Question for this entry: at which pressure does the density of Lu2GaInSe6 (P-6m2) come to 7.141 g/cm³ (within 0.030 g/cm³)? I answer it with PET-OMAD-S+D3(BJ) runs in UPET. My runs have to be done at one of 0, 1.5, 3 and 6 GPa.

The first run, at 0 GPa, gives 6.587 g/cm³. Result is too low. From physics, pressure raises the density. Next I ran 3 GPa, and it gave 6.870 g/cm³. The linear estimate from the last two runs is about 5.9 GPa. I used 6 GPa, the closest setting, and got 7.123 g/cm³. Good enough: the result is within tolerance, and I made three runs in total.